The question is at which pressure the minimum direct gap of Zr2HfSiO8 (I-4) reaches 4.24 eV, within 0.01 eV. I answered it with WC calculations in SIESTA. Before these calculations, the structures had been relaxed with PBE. Only 0, 5, 10, 15 and 20 GPa are available as settings for the runs.

The first run is at 0 GPa and gives 4.04 eV. The opening run was at the limit of the settings and gave too low a value. All other settings are therefore on the same side, and 10 GPa came next. It returned 4.18 eV. A linear estimate from the last two points puts the target near 14.3 GPa. The closest setting that can be run is 15 GPa, and it gives 4.25 eV. This is close enough to 4.24 eV, and the search ends after three runs.